Here we search for an effective electron mass of 0.134 mₑ, within 0.030 mₑ, among 9 crystals of three elements. Candidates are calculated one at a time with r2SCAN in the unnamed code. The table below lists the band gap for each candidate, taken from earlier calculations.

\begin{tabular}{lrr}
\hline
candidate & structure & band gap (eV) \\
\hline
VCu3O4 & I-42m & 0.4 \\
Ga3InN4 & P3m1 & 1.1 \\
MgZn2Te3 & Imm2 & 2.1 \\
Ga3In2N5 & C2 & 1.0 \\
ZrSi3O8 & P2/m & 1.8 \\
SrMgO4 & P2\_1/c & 3.3 \\
AlIn4Sb5 & R3m & 0.3 \\
Li2SO4 & Fddd & 7.0 \\
Si3SnO8 & Immm & 4.6 \\
\hline
\end{tabular}

Earlier results for crystals of three elements show that those with a larger band gap mostly have a larger effective electron mass. We use this to guide the choice.

1. For AlIn4Sb5, our first candidate, the calculation gives 0.023 mₑ.
2. Since we are below the target, we move to a larger band gap and try Ga3In2N5, with a band gap of 1.0 eV. This gives 0.103 mₑ.
3. Fitting a straight line through the last two results, the target lies near a band gap of 1.3 eV. So we try Ga3InN4, with a band gap of 1.1 eV, and obtain 0.137 mₑ.

The result is within the tolerance, and this crystal is the one the search was after.